# Searching among crystals of three elements for a prescribed electronic permittivity

Among 9 crystals of three elements, the aim is an electronic permittivity of 6.22 (tolerance 0.09). Candidates are calculated one by one using SG4 in VASP 6.6.1. The structures used here were obtained from an earlier relaxation with r2SCAN.

For each candidate, the band gap is known from earlier calculations and is listed below.

```
candidate  structure  band gap (eV)
Zn2SeS         I-42d          1.595
SrTiO3           R3c          2.031
ZnMoN2      P6_3/mmc          0.250
Mg2SeS         I-42d          2.783
MgTiO3           R3c          3.438
Sr2SnO4         Cmce          2.931
CaTiO3           R3c          2.793
Sr2TiO4       I4/mmm          1.975
CdTiO3           R3c          2.489
```

Prior data on crystals of three elements link a larger band gap with a lower electronic permittivity in most cases. This relation directs the search.

1. The first candidate is CaTiO3, with an electronic permittivity of 5.80.
2. Since the value lies below the target, we choose Mg2SeS, a crystal with a smaller band gap (2.783 eV). It returns 4.48.
3. Mg2SeS departs from the rule of thumb, as its result lies further from the target. Factors beyond band gap play a role. To raise the result, the search moves to a smaller band gap with SrTiO3 (2.031 eV), which gives 6.16.

With the target of 6.22 met, this crystal is the one sought, found after three runs.